## Which of the crystals of space group P1 has the wanted volume per atom

The task is to find a crystal with a volume per atom of 10.791 Å³, within 0.800 Å³, among 14 crystals of space group P1. Calculations run one by one with SevenNet-0 in SevenNet. Already available for all candidates: the mean atomic mass.

| candidate | mean atomic mass (u) |
|---|---|
| La3Y3TaNbO14 | 54 |
| Zn4Sn4Sb2AsP5 | 76 |
| Y2TaNbO8 | 48 |
| Cs4GaB3Se12 | 79 |
| ScInSiGeO7 | 34 |
| Mg4SiGeSn2N8 | 34 |
| Si2GeSn3O12 | 38 |
| Zr3HfO8 | 48 |
| Ge3Se4O2 | 63 |
| Si2GeSn3S12 | 48 |
| ZnCd2HgS4 | 77 |
| Si2GeSn3Se12 | 80 |
| Li2Al2SiGe3O12 | 25 |
| ScNb2VB4 | 41 |

Among crystals of space group P1, a higher mean atomic mass mostly goes with a larger volume per atom. This is known from earlier results. The search uses it to pick candidates. First: Zr3HfO8. Result: 12.065 Å³. Too high. So the next pick has a lower mean atomic mass. ScNb2VB4, with 41 u, gives 11.295 Å³. Done. ScNb2VB4, with 11.295 Å³. Total: two runs.